Finding a given band gap among crystals of two elements

A band gap of 1.12 eV, within 0.10 eV, is sought among 12 crystals of two elements. The band gap of each candidate is obtained separately from a PBE+U calculation in Elk 10.4.9. Structural relaxation was done separately, with PBEsol, prior to the calculations reported here.

The candidates are listed below together with their known mean atomic mass.

| candidate | mean atomic mass (u) |
|---|---|
| ZnS (zinc blende) | 48.72 |
| HfO2 (fluorite) | 70.16 |
| CuCl (zinc blende) | 49.50 |
| LiCl (wurtzite) | 21.20 |
| CdS (zinc blende) | 72.23 |
| AgCl (wurtzite) | 71.66 |
| MgS (zinc blende) | 28.18 |
| CuCl (wurtzite) | 49.50 |
| BeS (zinc blende) | 20.54 |
| CuCl (rock salt) | 49.50 |
| ZrO2 (fluorite) | 41.07 |
| AuCl (wurtzite) | 116.21 |

Among crystals of two elements, a higher mean atomic mass has generally gone together with a smaller band gap in earlier results, which helps to decide which candidate to try.

Starting with CuCl (zinc blende), the calculation gives 1.69 eV. That is too high, so a crystal with a higher mean atomic mass is chosen next: HfO2, whose mean atomic mass is 70.16 u. It gives 3.85 eV. For HfO2 the result departed from the target against expectation, showing that the mean atomic mass is only part of the picture. The search carries on from here. Since the result lies above the target, the next candidate should have a higher mean atomic mass. The crystal CdS, with 72.23 u, gives 1.14 eV. The result lies within the allowed deviation from the target, and this crystal ends the search.